We want the thickness of a hydrogen-capped film with (110) faces at which SnC (zinc blende) has a band gap of 3.06 eV, give or take 0.03 eV. I used HSE06@PBE in GPAW 26.7.0 to find it. Before these calculations, the structures were relaxed with r2SCAN. The settings available to me are 5.4, 7.2, 9 and 10.8 Å, and nothing in between.

The first run, at 9 Å, gives 2.51 eV. That lies below the target. A second run at 7.2 Å was needed to find the direction. It gives 2.92 eV.

That step went the right way but not far enough. So I went further, to 5.4 Å. It gives 3.06 eV. That is close enough to the target of 3.06 eV, and I stopped there.

For reference, this is the full list of runs in order.

| thickness (Å) | band gap (eV) |
|---|---|
| 9 | 2.51 |
| 7.2 | 2.92 |
| 5.4 | 3.06 |